Screening of crystals that contain strontium by shear modulus

One candidate at a time, MACE-MPA-0+D3(BJ) calculations in MACE 0.3.16 are used to find which of 13 crystals that contain strontium reaches a shear modulus of 86.4 GPa, to within 3.0 GPa. From earlier calculations, the formation energy is available for every candidate. These values are tabulated below.

```
candidate       structure  formation energy (eV/atom)
Sr3ZnO4             Pm-3m                      −2.472
BaSrHf2O6           Fm-3m                      −3.615
Sr2SiO4            I4/mmm                      −3.099
BaSr2Ti4PbO12      P4/mmm                      −3.154
Sr2ZrPbO6          P4/mmm                      −2.646
SrTi2PbO6           Fm-3m                      −2.954
Ba2Sr2Zr3HfO12        P-1                      −3.505
Sr2ZrSnO6            Amm2                      −2.952
Sr3SeO2             P-3m1                      −2.568
SrZr2PbO6            Pmm2                      −3.041
Ba2SrSn3O9           Cmmm                      −2.464
SrCaO4               C2/m                      −2.186
SrCa2O3              Immm                      −2.962
```

Among crystals that contain strontium, earlier results indicate that a higher formation energy mostly goes with a lower shear modulus. The choice of candidates was guided by this. For BaSr2Ti4PbO12, taken first, the shear modulus is found to be 104.9 GPa. To bring the value down, Sr2ZrSnO6 is calculated (formation energy −2.952 eV/atom, higher): 63.6 GPa. Linear estimate: formation energy about −3.064 eV/atom. The closest remaining candidate is SrZr2PbO6, at −3.041 eV/atom. Result: 56.2 GPa. Contrary to expectation, SrZr2PbO6 lies further from the target. So the formation energy alone does not decide the outcome, and the search goes on. To raise the value, Sr2SiO4 is calculated (formation energy −3.099 eV/atom, lower): 86.8 GPa. The crystal sought is therefore this one. No further candidates were examined.